# The change in volume per atom of zinc-doped crystals that contain germanium and the search for a target value

For a set of 11 zinc-doped crystals that contain germanium, the task is to find one with a change in volume per atom of 1.849 %, within 0.090 %. Candidates are calculated one by one with PBE in GPAW 26.7.0.

For each candidate, the distance to the site's neighbours was already available from earlier calculations:

| candidate | crystal structure | defect | mean distance to neighbours (Å) |
|---|---|---|---|
| LiGeB4 | Pmmm | Zn-doped, cell of 24 atoms | 2.507 |
| CaAl2Ge2 | P-3m1 | Zn-doped, cell of 30 atoms | 2.602 |
| Li2CdGeSe4 | I-42m | Zn-doped, cell of 40 atoms | 2.520 |
| Co4Si3Ge | R3 | Zn-doped, cell of 32 atoms | 2.626 |
| Li2CdSiGe2 | R3m | Zn-doped, cell of 24 atoms | 2.954 |
| BaAlGe | P-6m2 | Zn-doped, +2.25% biaxial strain in the (0001) plane, cell of 24 atoms | 2.564 |
| CoGe | P2_13 | Zn-doped, cell of 32 atoms | 2.698 |
| WSiGe | I4mm | Zn-doped, cell of 27 atoms | 2.691 |
| AlCuGe2P4 | I-4 | Zn-doped, cell of 32 atoms | 2.374 |
| Li4SiGeS6 | Cm | Zn-doped, cell of 36 atoms | 2.379 |
| W4Si7Ge | Amm2 | Zn-doped, cell of 24 atoms | 2.668 |

The next candidate was chosen using a trend from earlier results for zinc-doped crystals that contain germanium: a larger distance to the site's neighbours mostly goes with a larger change in volume per atom.

Zn-doped AlCuGe2P4 is calculated first, with a result of -0.202 %. The value lies below the target. The next candidate, Zn-doped CoGe, has a larger distance to the site's neighbours of 2.698 Å and gives 1.782 %. The result for Zn-doped CoGe, 1.782 %, is close enough to 1.849 %, and the search ends here.